Question: which of 9 crystals of two elements has a band gap of 8.107 eV, within 0.300 eV? The band gap is calculated with HSE06 in VASP 6.6.1, one candidate at a time. The calculations use structures relaxed beforehand with PBE.

The table lists the mean atomic mass of all candidates, known beforehand.

```
candidate  structure  mean atomic mass (u)
Ba2Te3        I4_1md                131.49
MgF2            Pnma                 20.77
TiO2             R32                 26.62
YAs        rock salt                 81.91
SiO2            C2/c                 20.03
PtS           P4_2/m                113.57
Si3P4           P6_3                 29.74
Sn3Te2        P2_1/m                122.27
CdSe        P6_3/mmc                 95.69
```

For crystals of two elements, earlier results indicate that the band gap is mostly smaller where the mean atomic mass is higher. The search uses this to decide which candidate to try.

First candidate: Sn3Te2, with 0.000 eV. This is too low. The next candidate is MgF2, whose mean atomic mass is lower, at 20.77 u. It gives 8.297 eV. That matches 8.107 eV. Search done after two runs.